The target was a maximum zone-centre phonon frequency without LO shift of 155 cm⁻¹, within 20 cm⁻¹, among 16 crystals that contain thallium. Each candidate was calculated separately with PET-OMat-S in UPET. The following table gives the bulk modulus of the candidates, as found in earlier calculations.

| candidate | structure | bulk modulus (GPa) |
|---|---|---|
| Cs2TlNiF6 | Fm-3m | 48 |
| Y3V3Tl2C2 | P-4m2 | 84 |
| Tl2Te5 | I4/m | 18 |
| LaTlSe2 | R-3m | 34 |
| Hf4Tl3 | P6/mmm | 99 |
| In2TlP3 | I-4m2 | 54 |
| AlTlAsP | Pmm2 | 57 |
| Tl2GeTe | I-42d | 28 |
| Cr2TlBiO6 | Pmm2 | 64 |
| TlFe3Se3 | P6_3/m | 26 |
| Nd2Zn3Tl3 | Pmmm | 50 |
| Mn2GaTlCo4 | R-3m | 138 |
| AlTlSeS | P4/mmm | 50 |
| Ga2TlP3 | I-4m2 | 62 |
| TlIr2Si2 | P-3m1 | 122 |
| AlTlAsP | Cc | 57 |

Since earlier results for crystals that contain thallium had mostly paired a higher bulk modulus with a higher maximum zone-centre phonon frequency without LO shift, this relation was used to pick the next candidate.

The first candidate was TlIr2Si2, with a maximum zone-centre phonon frequency without LO shift of 387 cm⁻¹.

This was too high, so a crystal with a lower bulk modulus came next: Cr2TlBiO6, with 64 GPa. It gave 618 cm⁻¹.

Contrary to the rule of thumb, Cr2TlBiO6 gave a result further from the target. The bulk modulus evidently did not decide everything, and the search continued. A result that high called for a lower bulk modulus. The next candidate, Tl2Te5, with a bulk modulus of 18 GPa, gave 143 cm⁻¹.

This was the crystal that had been looked for, and the search ended.